### Searching over the share of O replaced by Se for a target Young's modulus in CaO (rock salt)

In this example we ask at which share of O replaced by Se the Young's modulus of CaO (rock salt) reaches 154.0 GPa, within 6.0 GPa. We answer the question with calculations using LDA in Quantum ESPRESSO. The available settings are limited to 0, 25, 75 and 100 %, and the answer must be sought among these.

The first run, at 0 %, gives 213.1 GPa.
Since the first run sat at the edge of the available settings and its value was too high, the remaining settings all lie on one side. Of these, 75 % is tried next and gives 104.6 GPa.
A straight line through the last two results reaches the target at about 41 %. The nearest available setting is 25 %, which gives 153.4 GPa.
The result meets the target of 154.0 GPa within the tolerance, and no further runs are needed.

The following table summarizes the runs discussed so far, arranged in the sequence in which they were performed.

| share replaced (%) | Young's modulus (GPa) |
|---|---|
| 0 | 213.1 |
| 75 | 104.6 |
| 25 | 153.4 |